The pressure is varied until the mean nearest-neighbour distance of TaNbC2 (P-3m1) equals 2.103 Å to within 0.002 Å. Each run is a calculation with PBEsol in VASP. The set of admissible settings is restricted to 0, 4, 8, 12 and 16 GPa.

The search begins at 16 GPa, where the result is 2.083 Å.

The present value is too low. As pressure usually brings the atoms closer together, the appropriate next setting is 8 GPa. The calculation at this setting gives 2.103 Å. The deviation from 2.103 Å is within the tolerance. The search is therefore complete after two runs.